Target: effective electron mass equal to 0.112 mₑ within 0.010 mₑ, among 11 crystals of space group P3m1. Method TPSS, code VASP, one candidate per run.

For reference, here is the minimum direct gap of every candidate, taken from earlier calculations:

<table>
<tr><th>candidate</th><th>minimum direct gap (eV)</th></tr>
<tr><td>Al2Ga3InP6</td><td>1.08</td></tr>
<tr><td>YScInN3</td><td>2.07</td></tr>
<tr><td>Cs3SbAsCl9</td><td>2.71</td></tr>
<tr><td>HfSiC2</td><td>1.32</td></tr>
<tr><td>Cs3SbAsI9</td><td>1.75</td></tr>
<tr><td>Al2InAsP2</td><td>1.75</td></tr>
<tr><td>GaBPN</td><td>0.49</td></tr>
<tr><td>Pb2SeS</td><td>1.30</td></tr>
<tr><td>Cs3SbAsBr9</td><td>2.22</td></tr>
<tr><td>Al5InN6</td><td>1.28</td></tr>
<tr><td>Ga5InN6</td><td>0.64</td></tr>
</table>

Earlier results for crystals of space group P3m1 show that those with a larger minimum direct gap mostly have a larger effective electron mass. That guides the choice here.

1. Starting with YScInN3, the effective electron mass comes out as 0.457 mₑ.
2. Too high, so next a crystal with a smaller minimum direct gap: Ga5InN6 (0.64 eV), which gives 0.112 mₑ.

That is close enough to 0.112 mₑ to be within the tolerance, so this crystal is the one sought.